**Searching crystals that contain iron for a target formation energy**

Which of these 11 crystals that contain iron reaches a formation energy of −0.3889 eV/atom, to within 0.0200 eV/atom? To find out, we run SCAN calculations in VASP 6.6.1, one crystal after another.

The table below lists the volume per atom of each candidate, taken from earlier calculations.

| candidate | structure | volume per atom (Å³) |
|---|---|---|
| FeRuSi4 | Pmma | 13.110 |
| FeSi2 | P4/mmm | 12.091 |
| Hf6FeSb2 | P-62m | 19.919 |
| FeRuSi4 | P4/mmm | 13.156 |
| FeCo3 | P4/mmm | 10.873 |
| LaFeO3 | cubic perovskite | 11.722 |
| FeCo3 | Cmmm | 10.957 |
| ScHf5FeSb2 | Amm2 | 20.270 |
| FeCo3 | Cu3Au type | 10.946 |
| FeSe2 | Pnnm | 16.397 |
| Sc2Hf4FeSb2 | Amm2 | 20.376 |

The search draws on a trend seen in earlier results for crystals that contain iron: a larger volume per atom mostly comes with a lower formation energy.

Our first calculation is for Hf6FeSb2, with a result of −0.4550 eV/atom.

Since we fell short, the next choice is FeSe2, with a smaller volume per atom of 16.397 Å³. Its result is −0.3797 eV/atom.

That matches −0.3889 eV/atom within the tolerance, so this crystal is the one, found after two runs.